We want to find the share of As replaced by Sb at which AlAs (rock salt) has a volume per atom of 17.973 Å³, give or take 0.200 Å³. To get there we run PBEsol calculations in the unnamed code. Keep in mind that runs are possible only at 0, 25, 50, 75 and 100 %, and at no other setting.

Starting at 25 %, we get 19.424 Å³.

The value is above the target, and one point doesn't show us the direction. A second run at 50 % gives 20.689 Å³.

That step went the wrong way, so we go to the other side, to 0 %. It gives 18.068 Å³.

That is within the tolerance, and the search stops after three runs.